Biaxial strain in the (001) plane and the volume per atom of Al3CoNi2 (P4/mmm)

This section asks one question. What biaxial strain in the (001) plane gives Al3CoNi2 (P4/mmm) a volume per atom of 11.868 Å³, within 0.010 Å³? Runs with PBEsol in GPAW settle it. The available settings are -1, 0, +1 and +2 %. No others can be used.

First, a run at 0 %. It gives 11.648 Å³.

The value so far is too low. It is known that stretching a crystal usually gives it more volume. The next run therefore used +2 % and gave 11.866 Å³.

This is close enough to the target of 11.868 Å³. The search stops here.